### Finding the pressure that gives HfTi3Se8 (C2/m) a chosen lattice parameter c

At which pressure does the lattice parameter c of HfTi3Se8 (C2/m) come to 6.436 Å, within 0.002 Å? The following runs with r2SCAN in VASP settle this. The workflow can run calculations only at 0, 0.5, 1, 1.5 and 2 GPa.

At 0 GPa, the first calculation gives 6.473 Å. The current value is too high. Since pressure usually shortens the lattice parameters, the next setting has to lie on the side that corrects this, which is 0.5 GPa. It gives 6.464 Å.

Fitting a straight line to the last two runs places the target at about 2.06 GPa. We take 2 GPa, the nearest available setting, which yields 6.436 Å. With that, the target is reached within the tolerance and the workflow stops.